Search for the biaxial strain in the (001) plane that brings the strain normal to the plane of ZrHfTa2Si4 (Pmm2) to 4.1 %, within 0.3 %, using r2SCAN calculations in VASP. The available settings are -2, -1, +1 and +2 %. No runs are possible between or beyond them.

Run 1, at +1 %, gives -1.3 %. As the value is too low and a crystal that is stretched in a plane usually gets thinner across it, the search moves to -2 %. This gives 4.2 %. This is close enough to 4.1 %, so the search ends here, after two runs. By interpolation between the runs, the setting for exactly 4.1 % is about -1.95 %.